Finding a crystal with a chosen electron affinity among films that contain antimony

Calculations with WC in GPAW 26.7.0 are made for one candidate after another, to find which of 12 films that contain antimony has an electron affinity of 4.275 eV within 0.030 eV. Structural relaxation had been carried out earlier with r2SCAN, not with the method of these calculations. For each candidate, previous calculations provide the band gap, as shown below.

| candidate | crystal structure | film | band gap (eV) |
|---|---|---|---|
| PbSbS2Br(100) | C2/m | 20.5 Å | 0.63 |
| Ga3In2Sb5(100) | Imm2 | 8.9 Å | 0.69 |
| Ga5Sb3As2(100) | Imm2 | 4.2 Å | 1.22 |
| Al4InSb4P(100) | I-4 | 19.2 Å | 0.66 |
| Al2InSb3(100) | I-4m2 | 11.1 Å | 0.53 |
| InAlSb2(11-20) | P3m1 | 6.7 Å | 0.57 |
| InSb(11-20) | wurtzite | 4.6 Å | 1.45 |
| B3SbAs2(11-20) | P3m1 | 7.0 Å | 0.40 |
| Ge2BiSbTe5(010) | Cm | 6.1 Å | 0.92 |
| AlGaSbAs(11-20) | R3m | 8.3 Å | 0.85 |
| GaIn2SbAs2(010) | Imm2 | 19.3 Å | 0.29 |
| GaSb(10-10) | wurtzite | 11.2 Å | 0.41 |

For films that contain antimony, previous results indicate that the electron affinity is mostly smaller where the band gap is larger. Candidates are chosen accordingly.

1. The calculation for AlGaSbAs(11-20), the first candidate, gives an electron affinity of 4.092 eV.
2. As the value is below the target, Al4InSb4P(100) is tried next, having a smaller band gap (0.66 eV). It yields 4.194 eV.
3. Drawing a straight line through the two latest results gives a band gap of about 0.51 eV. Al2InSb3(100), with 0.53 eV, is closest among those left and yields 4.197 eV.
4. The value lies below the target. The next candidate has a smaller band gap: GaSb(10-10), at 0.41 eV, which gives 4.103 eV.
5. Contrary to expectation, the result for GaSb(10-10) moved away from the target. This shows that the band gap alone is not decisive. The search proceeds. Since the result is too low, GaIn2SbAs2(010) is chosen next for its smaller band gap of 0.29 eV. The result is 4.263 eV.

The crystal therefore meets the requirement, and the search stops after five runs.